This search looks for a crystal with a volume per atom of 12.9 Å³, within 0.5 Å³, among 14 crystals of three elements. Each candidate is calculated separately with PET-MAD-S 1.6 as implemented in UPET 0.3.1.

For each candidate, the mean atomic mass is known in advance. The values are as follows.

```
candidate  structure  mean atomic mass (u)
TaVSi2          R-3m                 72.02
Si3Sn3N8         P-6                 39.46
Na2CuBr3       P-3m1                 58.21
NaInF4          R-3m                 35.63
Ta3SiGe4       P-43m                107.68
Al2CuAu       P2_1/m                 78.62
CaCO3           R-3c                 20.02
Mg4SiGe       P4/nmm                 32.99
B3AsN2          Imm2                 22.56
HfMoO5          C2/m                 50.63
ZrTa2C3         C2/c                 81.53
AlTlO2         Fd-3m                 65.84
Cd3TeS2        P-3m1                 88.16
GaAgSe2        I-42d                 83.88
```

The selection relies on a trend seen in earlier results for crystals of three elements: a higher mean atomic mass mostly accompanies a larger volume per atom.

Starting with Ta3SiGe4, the calculated volume per atom is 24.0 Å³.

This is above the target, so a crystal with a lower mean atomic mass is taken next: HfMoO5, with a mean atomic mass of 50.63 u. It gives 14.3 Å³.

Joining the two latest results by a straight line gives a mean atomic mass of roughly 42.40 u for the target. Among those left, Si3Sn3N8, with 39.46 u, lies nearest. Its result is 13.1 Å³.

The target of 12.9 Å³ is met by Si3Sn3N8, which gives 13.1 Å³.